Among 12 crystals of space group Cm that contain nitrogen, which one has a Young's modulus of 181 GPa (within 10 GPa)? We compute candidates singly with PET-OMat-S in UPET.

We start from the volume per atom of the candidates, which earlier calculations provide and the following table shows.

\begin{tabular}{lr}
\hline
candidate & volume per atom (Å³) \\
\hline
Al2GaP2N & 16.9 \\
ZrCr4Mo3N8 & 9.5 \\
Ga2In3N5 & 14.2 \\
YScInN3 & 13.1 \\
Al5In3P4N4 & 16.9 \\
YSc4Al2N7 & 11.4 \\
ZrNb2MoN4 & 11.2 \\
ScGa5N6 & 12.2 \\
Zr3HfTi2N6 & 11.3 \\
Sc4In3N7 & 12.2 \\
Al5AsP3N & 18.8 \\
TaNb3C2N2 & 13.1 \\
\hline
\end{tabular}

To choose candidates, we use a trend from earlier results: among crystals of space group Cm that contain nitrogen, a larger volume per atom mostly comes with a lower Young's modulus.

The first candidate is Zr3HfTi2N6, and its Young's modulus comes out as 340 GPa. Since the value is too high, we choose Al2GaP2N, with a larger volume per atom of 16.9 Å³, and obtain 146 GPa. The result falls short of the target. Next comes YScInN3, whose volume per atom is smaller at 13.1 Å³, and it yields 247 GPa. We need a larger volume per atom and take Ga2In3N5, with 14.2 Å³. It returns 181 GPa. That matches the target 181 GPa within the tolerance, and the search stops at this crystal after four runs.